### The share of Sr replaced by Ba that gives SrCl2 (fluorite) a chosen effective hole mass

At which share of Sr replaced by Ba does the effective hole mass of SrCl2 (fluorite) come to 1.041 mₑ, within 0.007 mₑ? Calculations with PBEsol in VASP answer this. Runs are possible at 0, 25, 50, 75 and 100 % only.

The first run, at 75 %, gives 1.111 mₑ.

The value is too high, and a single run gives no direction, so the next run uses 100 %. It yields 1.143 mₑ.

The last two runs, joined by a straight line, point to about 20 %. The search takes 25 %, the nearest available, and obtains 1.044 mₑ.

This result is close enough to 1.041 mₑ, and the search ends after three runs.